### Search among crystals that contain indium for a target minimum direct gap

A minimum direct gap of 1.86 eV, within 0.10 eV, is looked for among 12 crystals that contain indium. Candidates are calculated singly with r2SCAN in VASP. The crystal structures had been relaxed with PBEsol before these calculations.

The candidates are listed with their known mean atomic mass.

```
candidate,structure,mean atomic mass (u)
GaInCdO4,R3m,52
LaScInN3,I4mm,57
Al2GaInO6,P-3m1,33
YSc3Al3In2N9,P31m,37
InBN2,R3m,38
Sc2In2BN5,R3m,40
InTlS2,P6_3/mmc,96
Al2GaInO6,Cm,33
Ga2In3As2P3,R3m,73
La2ScInO6,Fm-3m,53
YSc3Ga3In2N9,P31m,44
GaInCu2O4,P2/m,47
```

Previous calculations on crystals that contain indium mostly show a smaller minimum direct gap for those with a higher mean atomic mass. The search was guided accordingly.

For Al2GaInO6 (Cm), the first candidate, a minimum direct gap of 3.52 eV is calculated.

The value lies above the target, and a candidate with a higher mean atomic mass is taken: LaScInN3 (57 u), which gives 0.53 eV.

Following a straight line through the last two results, a mean atomic mass of about 46 u should fit. GaInCu2O4, with 47 u, is the nearest remaining and gives 0.95 eV.

The value lies below the target, and a candidate with a lower mean atomic mass is taken: YSc3Al3In2N9 (37 u), which gives 2.42 eV.

Fitting a straight line to the last two results gives a mean atomic mass of about 41 u. So Sc2In2BN5 is next, at 40 u. Its result is 1.84 eV.

This crystal matches the target of 1.86 eV within the tolerance and is taken as the result of the search.